# Finding the share of B replaced by Al at which Fe2CoNiB4 (Pm) reaches a target lattice parameter c

For Fe2CoNiB4 (Pm), a lattice parameter c of 5.1297 Å is wanted, within 0.0020 Å. The share of B replaced by Al that gives it is found from LDA calculations in VASP. Runs are possible only at 0, 6.25, 12.5 and 25 %.

The first run is made at 6.25 %. It gives 5.1355 Å. The value is too high. Which way to go cannot be told from one run. A second run at 25 % gives 5.9343 Å. The last change moved away from the target. So 0 % is tried instead. The result is 5.1306 Å. The result is close enough to 5.1297 Å, and the search is complete.

The following table shows all runs described so far. Earlier runs are placed first.

```json
[
  {"share replaced (%)": 6.25, "c (Å)": 5.1355},
  {"share replaced (%)": 25, "c (Å)": 5.9343},
  {"share replaced (%)": 0, "c (Å)": 5.1306}
]
```